Matching a set mean nearest-neighbour distance within crystals of space group I-43d

For 8 crystals of space group I-43d, the question is which one has a mean nearest-neighbour distance of 2.61 Å, give or take 0.05 Å. The mean nearest-neighbour distance of each candidate is calculated in turn with PET-OMat-S in UPET.

For each candidate, the table gives the mean atomic mass, which is known beforehand.

| candidate | mean atomic mass (u) |
|---|---|
| Si3N4 | 20.04 |
| Si3Sb4 | 81.61 |
| Lu2C3 | 77.19 |
| Sr4P3 | 63.34 |
| Ge3N4 | 39.13 |
| Hf3As4 | 119.31 |
| La4As3 | 111.49 |
| Y2C3 | 42.77 |

For crystals of space group I-43d, earlier results suggest that the mean nearest-neighbour distance is mostly larger where the mean atomic mass is higher. Candidates are chosen with this in mind.

First in line is Lu2C3, with a mean nearest-neighbour distance of 1.79 Å.

Since the value is below the target, a candidate with a higher mean atomic mass is chosen: Hf3As4, at 119.31 u. Its result is 2.76 Å.

A linear estimate from the last two results gives a mean atomic mass of about 112.80 u. With 111.49 u, La4As3 is the closest of the remaining crystals, and it yields 3.04 Å.

This does not fit the rule of thumb: the result for La4As3 is further from the target, showing that mean atomic mass alone does not settle it. The search continues. With the result too high, Si3Sb4 follows, having a lower mean atomic mass of 81.61 u. It gives 2.64 Å.

That makes it the crystal sought, and the search stops after four runs.